### Search for the biaxial strain in the (0001) plane that yields a specified maximum zone-centre phonon frequency without LO shift in GeC (P6_3mc)

Calculations with GFN1-xTB, performed in tblite, are used to find the biaxial strain in the (0001) plane that brings the maximum zone-centre phonon frequency without LO shift of GeC (P6_3mc) to 694 cm⁻¹ within 2 cm⁻¹. Runs can be carried out at -2, -1, 0, +1 and +2 % and at no other settings.

A first run at +1 % gives 680 cm⁻¹. A second run is required because the first value lies below the target and a single point does not indicate the direction. At -1 %, 691 cm⁻¹ is obtained. A linear estimate from the last two runs places the target at about -1.5 %. The calculation is therefore performed at -2 %, the closest available setting, and yields 699 cm⁻¹. Neither -2 % nor -1 % gives a result within the tolerance of the target, although these neighbouring settings bracket 694 cm⁻¹. The closest result is that of -1 %, 691 cm⁻¹. By linear interpolation, the target would be reached at about -1.4 %.